We look for the pressure that brings the density of BP (zinc blende) to 3.315 g/cm³, within 0.020 g/cm³, using PBEsol calculations in VASP 6.6.1. Only the settings 0, 5, 10 and 20 GPa are available for runs.

The search starts at 5 GPa, which gives 3.089 g/cm³.

10 GPa is chosen next, because the value is too low and pressure raises the density. It gives 3.168 g/cm³.

By a straight line through the last two points, the target lies at about 19.3 GPa. 20 GPa is nearest and gives 3.314 g/cm³.

The target 3.315 g/cm³ is met within the tolerance, and the search ends.